### Search among crystals that contain potassium for a target band gap

The target was a band gap of 2.455 eV, within 0.100 eV, among 10 crystals that contain potassium. Calculations used OFR2 in VASP, one candidate at a time.

Earlier calculations had already given the mean nearest-neighbour distance for every candidate. These values are shown in the table.

<table>
<tr><th>candidate</th><th>mean nearest-neighbour distance (Å)</th></tr>
<tr><td>KSrHf2O6 (P4/mmm)</td><td>2.220</td></tr>
<tr><td>KSrTi2O6 (P4/mmm)</td><td>2.112</td></tr>
<tr><td>KNbO3 (Amm2)</td><td>2.074</td></tr>
<tr><td>K2O (rutile)</td><td>2.636</td></tr>
<tr><td>Rb2KNb3O9 (P3m1)</td><td>2.070</td></tr>
<tr><td>KSrNb2O6 (P4/mmm)</td><td>2.165</td></tr>
<tr><td>KMgF3 (cubic perovskite)</td><td>2.145</td></tr>
<tr><td>KSrZr2O6 (P4/mmm)</td><td>2.242</td></tr>
<tr><td>KNbO3 (P4mm)</td><td>2.094</td></tr>
<tr><td>K2TaNbO6 (Imm2)</td><td>2.103</td></tr>
</table>

For crystals that contain potassium, earlier results indicated that the band gap was mostly smaller when the mean nearest-neighbour distance was larger. Candidates were picked on that basis. Candidate 1, KNbO3 (Amm2), gave a band gap of 2.047 eV. Below target, so the search moved to a smaller mean nearest-neighbour distance: Rb2KNb3O9 (2.070 Å) gave 2.454 eV. It matched 2.455 eV within the tolerance, which identified it as the crystal looked for. The search took two runs.